### Finding the share of Ti replaced by Nb that gives TiC (rock salt) the wanted density

The goal is to find the share of Ti replaced by Nb at which the density for TiC (rock salt) comes to 5.8 g/cm³, within 0.1 g/cm³. I ran PBEsol calculations in Quantum ESPRESSO at several settings. Keep in mind that runs are only possible at 0, 25, 50, 75 and 100 %, so the answer has to be one of those settings.

At 75 %, the first calculation comes out at 7.2 g/cm³. The value is above the target, but a single run doesn't show the direction. A second run at 50 % gives 6.5 g/cm³. A straight line through the last two runs hits the target at about 25 %. The nearest setting available is 25 %, which gives 5.8 g/cm³. That sits within the tolerance of the target, so no further runs are needed. Total: three runs.

Here are all the runs described above, in the order I ran them:

```
share replaced (%)  density (g/cm³)
75                              7.2
50                              6.5
25                              5.8
```